Which of the 12 crystals of three elements has a formation energy of -1.2785 eV/atom? A result within 0.0700 eV/atom is accepted, and the formation energy is obtained for each candidate separately from PBEsol calculations in VASP. Earlier calculations provide the mean nearest-neighbour distance for every candidate, as given in the following table.

```
candidate	structure	mean nearest-neighbour distance (Å)
Ni2PF	P3m1	1.981
NiAg2Sn	F-43m	2.757
B3AsP2	Cm	1.969
Sn2SO3	R-3m	2.183
ZrPb2O	Cmmm	2.600
TaNb3O8	C2/m	2.010
MnAlIn	Fmmm	2.569
Al6CuIr	P-6m2	2.486
Ta2SiS	Amm2	2.437
Ga2FeO4	spinel	1.989
AlGa4N5	I-4	1.918
Al5As4P	I-4	2.417
```

Earlier results for crystals of three elements show a tendency for a larger mean nearest-neighbour distance to go with a higher formation energy, and this tendency guides the search. NiAg2Sn is calculated first. The result is 0.0208 eV/atom. This is too high, so a crystal with a smaller mean nearest-neighbour distance is taken next: Sn2SO3, whose mean nearest-neighbour distance is 2.183 Å. It gives -1.2865 eV/atom. The search is concluded here, as this crystal gives the required value.